## MgZnO2 (P-4m2): steering its mean nearest-neighbour distance with the biaxial strain in the (100) plane

Which biaxial strain in the (100) plane brings the mean nearest-neighbour distance of MgZnO2 (P-4m2) to 1.999 Å, give or take 0.001 Å? Runs with RPBE in Quantum ESPRESSO settle it. The available runs cover -1.2, 0, +1.2 and +2.4 % and nothing in between.

The search opens at 0 %, where the result is 2.010 Å. The value so far is too high. Since stretching a crystal usually moves its atoms apart, the next setting to try is -1.2 %, which gives 1.999 Å. With the target reached within the tolerance, no further runs are needed. In total the search took two runs.